# Finding the biaxial strain in the (0001) plane that gives Cd7HgTe2S6 (P3m1) the wanted density

The task is to determine the biaxial strain in the (0001) plane that brings the density of Cd7HgTe2S6 (P3m1) to 5.322 g/cm³ ± 0.009 g/cm³, by calculations with MACE-MPA-0+D3(BJ) in MACE. Results can be obtained at -1, 0, +1 and +2 %, but not at intermediate settings.

A first calculation at 0 % yields 5.386 g/cm³. The current result is too high, and stretching a crystal usually lowers its density. This points to +2 % as the next setting. The run there gives 5.271 g/cm³. A straight line through the last two runs reaches the target at about +1.1 %. The nearest available setting is +1 %, which gives 5.328 g/cm³. The target was 5.322 g/cm³. This result is within the tolerance, so no further run is needed.